Finding the biaxial strain in the (100) plane at which Al2Ga2InSb5 (Imm2) has the mean nearest-neighbour distance we want

Here is the question. At which biaxial strain in the (100) plane does the mean nearest-neighbour distance of Al2Ga2InSb5 (Imm2) reach 2.7226 Å, within 0.0020 Å? We answer it with MACE-MPA-0 calculations in MACE 0.3.16. Nothing between the listed points is computed. The available settings are -2, -1, 0, +1 and +2 %.

We start at 0 %. The result is 2.7045 Å. Right now we are too low. From physics, stretching a crystal usually moves its atoms apart. So the next run should use +1 %. That run gives 2.7141 Å. Draw a straight line through the last two runs. It hits the target at about +1.9 %. The nearest setting we can use is +2 %, and it gives 2.7219 Å. This meets the target 2.7226 Å within the tolerance. No more runs are needed.

Every run described above is in the next table. The rows follow the order of the runs.

\begin{tabular}{lr}
\hline
strain (\%) & mean nearest-neighbour distance (Å) \\
\hline
0 & 2.7045 \\
1 & 2.7141 \\
2 & 2.7219 \\
\hline
\end{tabular}